Biaxial strain in the (001) plane needed to reach a target mean nearest-neighbour distance in Zn2SeS (P-4m2)

At which biaxial strain in the (001) plane does the mean nearest-neighbour distance of Zn2SeS (P-4m2) reach 2.3933 Å, within 0.0009 Å? This is answered here by calculations with PBE in SIESTA. Calculations are available only at the following settings: -1, 0, +1 and +2 %.

The first run, at +2 %, gives 2.4051 Å.

Because stretching a crystal usually moves its atoms apart, a result that is too high tells us which side to search on. The next run uses +1 % and gives 2.3992 Å.

A straight line through the last two runs reaches the target at about 0.0 %. The nearest available setting is 0 %, which gives 2.3930 Å.

This is close enough to 2.3933 Å to stop, after three runs in total.